## Which biaxial strain in the (001) plane gives SiC (zinc blende) the required volume per atom

The task is to find the biaxial strain in the (001) plane at which the volume per atom of SiC (zinc blende) reaches 10.516 Å³, within 0.010 Å³. PBEsol calculations in VASP provide the answer. The available runs cover 0, +0.5, +1 and +1.5 % and no settings in between.

The search begins at +0.5 %, which gives 10.421 Å³. The current result is too low, and stretching a crystal usually gives it more volume. The search therefore tries +1 % next and obtains 10.487 Å³.

The step helps but does not reach the target. The next run, at +1.5 %, gives 10.552 Å³. The search ends without a match. Settings +1 % and +1.5 % are neighbours and bracket the target of 10.516 Å³, yet both results fall outside the tolerance. Setting +1 % comes closest with 10.487 Å³. Linear interpolation between the two places the target at about +1.22 %.

The table below gives the full sequence of runs, in the order in which we made them.

\begin{tabular}{lr}
\hline
strain (\%) & volume per atom (Å³) \\
\hline
0.5 & 10.421 \\
1 & 10.487 \\
1.5 & 10.552 \\
\hline
\end{tabular}